### Films with (001) faces screened for a wanted net spin moment per atom

We searched 9 films with (001) faces for one with a net spin moment per atom of 0.948 μB, within 0.070 μB. Each candidate was calculated in turn with r2SCAN in the unnamed plane-wave code. All structures were first relaxed with PBEsol.

For each candidate, the density of states near the Fermi level is known from earlier calculations, as shown in the following table.

| candidate | crystal structure | film | DOS within 0.2 eV of the Fermi level (states/eV per atom) |
|---|---|---|---|
| SrVPbO4(001) | – | 13 Å, Pb at the surface | 0.361 |
| CoCu3(001) | Cmcm | 5.3 Å | 0.508 |
| FeNi3Si4(001) | – | 9 Å, Fe at the surface | 0.383 |
| Fe3Cu(001) | – | 14 Å, Cu at the surface | 0.716 |
| Ni4Cu2Pt3(001) | – | 12 Å, Cu at the surface | 0.952 |
| FeCo2Ru(001) | – | 8 Å, Ru at the surface | 0.680 |
| AlInCo4Cu2(001) | – | 8 Å, In at the surface | 0.620 |
| FeGe(001) | P2_13 | 9.2 Å | 0.674 |
| AlCoRu(001) | – | 8 Å, Ru at the surface | 0.719 |

Among films with (001) faces, a higher density of states near the Fermi level mostly goes with a larger net spin moment per atom, according to earlier results. This trend guided the search.

1. The first calculation, for CoCu3(001), gives 0.479 μB.
2. The value is too low. The next candidate, AlInCo4Cu2(001), has a higher density of states near the Fermi level of 0.620 states/eV per atom and gives 0.816 μB.
3. A straight line through the last two results puts the target at a density of states near the Fermi level of about 0.664 states/eV per atom. Of the remaining candidates, FeGe(001) comes nearest (0.674 states/eV per atom). It gives 0.996 μB.

This crystal meets the target of 0.948 μB, and the search ends.